The goal is a bulk modulus of 81.3 GPa, within 2.0 GPa. The candidates are 10 crystals of space group P6_3/mmc. We compute them one by one using PBEsol in VASP 6.6.1.

The table below lists the mean nearest-neighbour distance for each candidate. These values come from earlier calculations.

```
candidate  mean nearest-neighbour distance (Å)
NbPt3                                     2.75
SiGe                                      2.37
Rb3As                                     3.49
Li3Ag                                     2.77
LiTaSe2                                   2.61
LiAuGe                                    2.66
SrAl2As2                                  2.65
Mg3Cd                                     3.07
ScInSe3                                   2.65
SiSb                                      2.71
```

We can lean on earlier results for crystals of space group P6_3/mmc. In those, the bulk modulus is mostly lower where the mean nearest-neighbour distance is larger. So we pick candidates with that in mind.

We start with LiAuGe. The result is 79.1 GPa. Too low. We move to SrAl2As2, whose mean nearest-neighbour distance is smaller at 2.65 Å. That gives 59.3 GPa. The result for SrAl2As2 moved away from the target. That goes against the rule of thumb. So the mean nearest-neighbour distance is not all that matters. We fell short. So we pick LiTaSe2, which has a smaller mean nearest-neighbour distance of 2.61 Å. The result is 76.0 GPa. That is too low. So we want a crystal whose mean nearest-neighbour distance is smaller. We take SiGe, with a mean nearest-neighbour distance of 2.37 Å. It gives 81.4 GPa. This meets 81.3 GPa within the tolerance. So the search has found its crystal.